Using PBEsol in VASP, I searched for the strain along [0001] under uniaxial stress at which the calculated band gap of AlGaIn6N8 (P3m1) equals 0.419 eV to within 0.002 eV. Calculations can be carried out only at the following settings: -4.5, -3, -1.5 and 0 %.

The initial calculation at 0 % resulted in 0.319 eV.

My first run, at an end of the range of settings, fell short of the target. With every remaining setting on one side of it, I continued with −3 % and obtained 0.418 eV. This lies within the tolerance around the target of 0.419 eV, so I ended the search after two runs.